Search for a transverse speed of sound target among crystals of space group Cmm2 that contain iridium

Among 8 crystals of space group Cmm2 that contain iridium, a crystal is sought whose transverse speed of sound is 2.714 km/s ± 0.030 km/s. Candidates are calculated one by one with PET-OMat-S in UPET 0.3.1. For each candidate, the mean nearest-neighbour distance is available from earlier calculations. The values are these:

```json
[
  {"candidate": "Cu5Ir3", "mean nearest-neighbour distance (Å)": 2.58},
  {"candidate": "TaIr2RuO8", "mean nearest-neighbour distance (Å)": 1.99},
  {"candidate": "Ni5Ir3", "mean nearest-neighbour distance (Å)": 2.52},
  {"candidate": "IrRuW2O8", "mean nearest-neighbour distance (Å)": 1.99},
  {"candidate": "VIr2RuO8", "mean nearest-neighbour distance (Å)": 1.96},
  {"candidate": "Co5Ir3", "mean nearest-neighbour distance (Å)": 2.50},
  {"candidate": "TiIr2WO8", "mean nearest-neighbour distance (Å)": 1.95},
  {"candidate": "NbVIr2O8", "mean nearest-neighbour distance (Å)": 1.98}
]
```

Earlier results for crystals of space group Cmm2 that contain iridium show that those with a larger mean nearest-neighbour distance mostly have a lower transverse speed of sound. This guides the choice of the next candidate.

Run 1: NbVIr2O8, 3.396 km/s. Too high. Next: Co5Ir3, with a larger mean nearest-neighbour distance (2.50 Å). Result: 2.839 km/s. The value is above the target, which calls for a larger mean nearest-neighbour distance. Cu5Ir3, at 2.58 Å, gives 2.191 km/s. A straight line through the last two results puts the target at a mean nearest-neighbour distance of about 2.52 Å. Of the crystals left, Ni5Ir3 comes nearest, with 2.52 Å, and gives 2.722 km/s. This is the crystal sought. The search is complete after four runs.